The task is to find which of 11 crystals of four elements has a density of states near the Fermi level of 0.443 states/eV per atom, to within 0.010 states/eV per atom. The density of states near the Fermi level is calculated for one candidate at a time with PBEsol+SOC in FLEUR MaX-R8.1. Structural relaxation was carried out separately, with PBEsol, prior to these calculations.

Each candidate's mean atomic mass is known in advance, as shown here.

| candidate | structure | mean atomic mass (u) |
|---|---|---|
| LuYCuOs | F-43m | 129.41 |
| LuYZnOs | F-43m | 129.87 |
| LiAlPtSn | F-43m | 86.93 |
| LiAgPtSn | F-43m | 107.15 |
| LuYMgOs | F-43m | 119.60 |
| LiMgPtSn | F-43m | 86.26 |
| LiCdPtSn | F-43m | 108.28 |
| Cd4TeSeS2 | Pmmm | 90.04 |
| Hg4TeSeS2 | Pmmm | 134.13 |
| LuYAgOs | F-43m | 140.49 |
| LuYAuOs | F-43m | 162.77 |

Past results for crystals of four elements suggest that a higher mean atomic mass mostly means a higher density of states near the Fermi level, and this is used to guide the search.

We began with Cd4TeSeS2, which gives 0.171 states/eV per atom. Next comes Hg4TeSeS2, chosen for its higher mean atomic mass of 134.13 u because the last result was too low, and it yields 0.449 states/eV per atom. That identifies the crystal sought. The search is complete after two runs.